Finding the strain along [001] under uniaxial stress that gives Ge2Se3S (C2) a chosen density

We look for the strain along [001] under uniaxial stress at which the density of Ge2Se3S (C2) reaches 4.08 g/cm³, within 0.01 g/cm³, using PBE in GPAW. Runs can only be done at -1.6, -0.8, 0, +0.8 and +1.6 %.

At +0.8 %, the first result is 4.01 g/cm³. The value so far is too low. Since stretching a crystal usually lowers its density, the next run uses 0 %, which gives 4.04 g/cm³. Next, a linear estimate: about -1.07 %. The nearest available setting is -0.8 %, and it gives 4.06 g/cm³. The linear estimate from the last two runs is about -1.60 %. At -1.6 %, the nearest setting available, the result is 4.08 g/cm³. This lies within the tolerance of the target, so the search ends after four runs.